At which biaxial strain in the (0001) plane would the mean nearest-neighbour distance of Sc3GaN4 (R-3m) come to 2.164 Å, within 0.003 Å? We answered this with PBEsol runs in VASP 6.6.1. Runs were possible only at -3.6, -2.4, -1.2 and 0 %.

The first run, at 0 %, gave 2.198 Å. The value was too high. Since stretching a crystal usually moves its atoms apart, the next run used -1.2 %, which gave 2.184 Å. Following a straight line through the previous two runs to about -2.9 %, we ran at the nearest setting, -2.4 %, and obtained 2.170 Å. The last step went the right way but not far enough, so the next run was at -3.6 %. It gave 2.157 Å. No setting met the tolerance. The target of 2.164 Å lay between the results for -3.6 % and -2.4 %, which are neighbouring settings, but neither was close enough. The closest was -2.4 %, at 2.170 Å, and a straight line between the two results reached the target at about -3.0 %.